The candidates are 16 films that contain indium. The goal is a band gap of 2.170 eV, within 0.070 eV. Each candidate is calculated separately with PBEsol in Quantum ESPRESSO. The table below gives the known mean nearest-neighbour distance of each candidate. The values are taken from earlier calculations.

```
candidate,crystal structure,film,mean nearest-neighbour distance (Å)
In2Pt3(0001),P6_3/mmc,20.6 Å,2.724
Al3InN4(010),Cm,6.4 Å,1.863
AlInO3(010),Cc,9.1 Å,1.799
AlInCdO4(11-20),R3m,5.0 Å,1.939
Sc3InN4(010),C2/m,4.8 Å,2.171
Y2In(10-10),P6_3/mmc,18.5 Å,3.118
In2SbAs(010),Cm,13.4 Å,2.675
In2O3(100),Pbcn,11.9 Å,2.110
In2S3(0001),R-3c,11.7 Å,2.556
In5As4P(11-20),R3m,6.4 Å,2.601
Ga3InAs2P2(010),Cm,10.0 Å,2.388
AlIn2P3(010),Cc,12.2 Å,2.410
ScInN2(010),Pmmn,9.1 Å,2.230
In2AsN(11-20),P3m1,7.7 Å,2.232
Cr2In(101),I4/mmm,8.6 Å,2.359
YScIn2N4(010),C2/m,6.7 Å,2.152
```

Earlier results cover films that contain indium. They show that a larger mean nearest-neighbour distance mostly comes with a smaller band gap. The workflow uses this to pick candidates.

The search starts with AlInCdO4(11-20). The result is 1.001 eV. The value falls short of the target. A crystal with a smaller mean nearest-neighbour distance is chosen next: AlInO3(010), at 1.799 Å. It gives 2.127 eV. The sought crystal has been found. No further candidates are checked.